Calculations with r2SCAN+D3(BJ) in VASP are used to find the volume per atom that brings the band gap of CdSe (zinc blende) to 0.93 eV, within 0.01 eV. Calculations are available only at the following settings: 27.784, 28.364, 29.521, 30.1 and 30.679 Å³.

A first run is made at 30.679 Å³. It gives 0.89 eV. Since the first run sat at the edge of the available settings and fell short, the next run uses 29.521 Å³ from the remaining side. The result is 0.98 eV. A linear estimate from the last two runs points to about 30.16 Å³. The closest setting available is 30.1 Å³, which gives 0.93 eV. This is within the tolerance, which ends the search after three runs.